The target is a minimum direct gap of 1.9 eV for SiS2 (I-42d), with a tolerance of 0.1 eV. The pressure is varied between runs, each calculated with PBEsol in the unnamed code. At settings other than 0, 1.5, 3 and 6 GPa, no runs could be done.

A first run is made at 0 GPa. It gives 3.0 eV. At the outermost setting the first result exceeds the target. The remaining candidates all lie on one side of it, so 3 GPa follows, with the result 2.4 eV. By a linear estimate based on the last two runs, the target lies at about 5.5 GPa. The next run is therefore at 6 GPa, with the result 2.0 eV. The deviation from the target is now within the tolerance, and the search is concluded.